Which biaxial strain in the (0001) plane gives MnCoGe (P6_3/mmc) the wanted volume per atom

For MnCoGe (P6_3/mmc), the biaxial strain in the (0001) plane is sought that brings the volume per atom to 12.44 Å³, within 0.03 Å³, using PET-OMat-S calculations in UPET. No setting other than -2, -1, 0, +1 and +2 % can be run.

Run one, at -2 %: 12.05 Å³. The current value is too low, and stretching a crystal usually gives it more volume. This points to -1 % as the next setting. It gives 12.17 Å³.

The linear estimate from the last two runs is about +1.3 %. The closest setting available is +1 %, which gives 12.46 Å³. The result lies close enough to 12.44 Å³, within the tolerance, and the search is complete.